We determine the strain along [0001] under uniaxial stress at which Ga2In2AsP3 (R3m) has a transverse strain of −0.36 %. The tolerance is 0.09 %. Calculations use GFN1-xTB as implemented in tblite 0.8.0. Calculations are available only at -3, -1.5, +1.5 and +3 %.

We start at −3 %. This gives 0.91 %. The current result is too high. It is known that a crystal that is stretched in one direction usually shrinks across it. This points to −1.5 %, which yields 0.44 %. The last two runs define a straight line. This line meets the target at about +1.1 %. We use +1.5 %, the nearest available setting, and obtain −0.42 %. This is within the tolerance, so no further run is needed.